Candidates: 11 crystals of space group P-3m1. Target: a longitudinal speed of sound of 4.760 km/s, within 0.100 km/s. Method PET-OMAD-S, code UPET 0.3.1, one candidate per run. Candidates and their mean nearest-neighbour distance, from prior calculations:

| candidate | mean nearest-neighbour distance (Å) |
|---|---|
| SrZn2N2 | 2.22 |
| Lu2MgC2 | 2.43 |
| Ir3Si2 | 2.41 |
| Sc3Rh2Ru | 2.74 |
| Ti3RuOs2 | 2.64 |
| HfMoN2 | 2.21 |
| Cu2Ir | 2.54 |
| GaIn2S3 | 2.72 |
| Ti2MoN3 | 2.10 |
| PdPtTe2 | 2.79 |
| CaCd2Sb2 | 2.93 |

For crystals of space group P-3m1, previous results link a larger mean nearest-neighbour distance to a lower longitudinal speed of sound in most cases, which informs the next choice. First calculated: PdPtTe2, at 3.679 km/s. To bring the value up, Cu2Ir is taken next, with a smaller mean nearest-neighbour distance of 2.54 Å. It gives 4.828 km/s. It matches the target of 4.760 km/s. Search complete after two runs.